We search 11 crystals that contain antimony for a band gap of 0.51 eV, within 0.04 eV, running PBEsol+D3 in PySCF for one candidate at a time. Structural relaxation was done beforehand, with PBEsol.

The mean atomic masses of all candidates are available beforehand and listed here:

```
candidate,mean atomic mass (u)
GaIn3Sb4 (P-43m),112.7
K4AgAuSbAs (Cm),82.2
KSbS2 (C2/c),56.2
Ga3InSb4 (P-43m),101.4
K3Sb (Fm-3m),59.8
In4SbAs3 (Pmm2),100.7
AlSbP2 (P3m1),52.7
Al6Sb2As3P (C2),55.1
Rb3Sb (Fm-3m),94.5
AlBSbAs (R3m),58.6
Ga4SbAs3 (Pmm2),78.2
```

We choose candidates with one rule in mind: in earlier results for crystals that contain antimony, those with a higher mean atomic mass mostly had a smaller band gap.

We start with AlBSbAs. Its band gap comes out as 0.60 eV. That result is too high, so a crystal with a higher mean atomic mass comes next: K3Sb, whose mean atomic mass is 59.8 u. It gives 0.90 eV. The result for K3Sb moved away from the target, against the rule of thumb, so the mean atomic mass is not all that counts. The search goes on. A higher mean atomic mass should bring the value down. So we try K4AgAuSbAs, at 82.2 u. The result is 1.01 eV. This step, to K4AgAuSbAs, went against the expected trend and away from the target. So the mean atomic mass is only part of the picture, and the search continues. Since the value exceeds the target, the search moves to a higher mean atomic mass and takes Ga3InSb4 (101.4 u). Its result is 0.00 eV. The linear estimate from the last two results points to a mean atomic mass near 91.7 u. The nearest remaining crystal is Rb3Sb (94.5 u), which gives 0.49 eV. The value is within the tolerance, so the search ends with this crystal after five runs.